Among 10 crystals of space group P-6m2, we searched for one with a density of 11.08 g/cm³, within 0.30 g/cm³, calculating one candidate at a time with VASP at the PBEsol level.

The following table lists the mean atomic mass, already known, for each of the candidates.

```
candidate,mean atomic mass (u)
KPb2PCl2,93
TiTa,114
MgMoN2,37
La2Cu2SnPb,122
Mg14AgSb,36
Ru3Si2,72
CoCuSn2,90
BaAl9FeNi,41
Ir4SiGe,145
Zr3Hf2In,124
```

The choice among the candidates is guided by earlier results for crystals of space group P-6m2, in which a higher mean atomic mass mostly came with a higher density.

We began with Ru3Si2, whose density comes out as 8.28 g/cm³. As the result is too low, KPb2PCl2 was taken next because of its higher mean atomic mass, 93 u, and it gives 5.46 g/cm³. The value for KPb2PCl2 departs further from the target, against the expected trend, so the mean atomic mass is evidently not the only factor. Being too low, this led us to a candidate with a higher mean atomic mass, namely Ir4SiGe (145 u), for which the calculation gives 17.31 g/cm³. With the result above the target, we turned to TiTa, whose mean atomic mass of 114 u is lower, and found 10.94 g/cm³. This crystal is therefore the one that was looked for, and the search ends after four runs.